The aim is to find the biaxial strain in the (001) plane at which CuBSe2 (I-42d) has a density of 5.79 g/cm³, to within 0.01 g/cm³. Each run uses r2SCAN in VASP 6.6.1. Only the settings -4.5, -3, -1.5 and 0 % can be computed.

At 0 %, the starting point, the result is 5.70 g/cm³. It is established that stretching a crystal usually lowers its density. With the value so far too low, the search continues at -3 %. The result is 5.88 g/cm³. By a linear estimate from the two most recent runs, the target lies at about -1.5 %. At -1.5 %, the nearest available setting, the result is 5.79 g/cm³. With the target at 5.79 g/cm³, the result falls within the tolerance. The search therefore stops.